We look for the pressure at which Li4Cd2GeSnS8 (Pm) has a mean nearest-neighbour distance of 2.3770 Å, within 0.0010 Å, and run MACE-MPA-0 calculations in MACE 0.3.16 to find it. We can run the calculations only at 0, 0.5, 1 and 2 GPa.

At 0 GPa, the first calculation yields 2.3842 Å. The current value is too high. Physics tells us that pressure usually brings the atoms closer together. On that basis we pick 0.5 GPa next and get 2.3772 Å. This lies within the tolerance, so the search stops here after two runs.